For Al4SbAs3 (P-43m), the question is what share of Al replaced by Ga gives a lattice parameter a of 5.864 Å, within 0.001 Å. Runs at different settings were calculated in GPAW with PBE. Only a fixed set of settings is available for the runs, namely 0, 25, 50 and 75 %.

The value at 0 %, the first setting tried, is 5.858 Å. Since the first result was too low and it came from the setting at the very end of the range, the search had to move in the only direction left. This led to 50 %, which gave 5.869 Å. A straight line through the last two runs reaches the target at about 27 %. The nearest setting available is 25 %, which gives 5.864 Å. This is within the tolerance of the target, so the search ends here.